This section concerns the strain along [110] under uniaxial stress needed for the volume per atom of BaNaHfBiO6 (F-43m) to reach 14.165 Å³, within a tolerance of 0.007 Å³. I ran r2SCAN calculations in VASP at successive settings. Calculations can be carried out only at the following settings: -2.25, -1.5, -0.75 and 0 %.

My first run used 0 % and gave a value of 14.214 Å³.

The value obtained so far was too high. Since stretching a crystal usually gives it more volume, I chose -0.75 % as the next setting, which gave 14.165 Å³.

This lies within the tolerance around the target of 14.165 Å³, so I ended the search after two runs.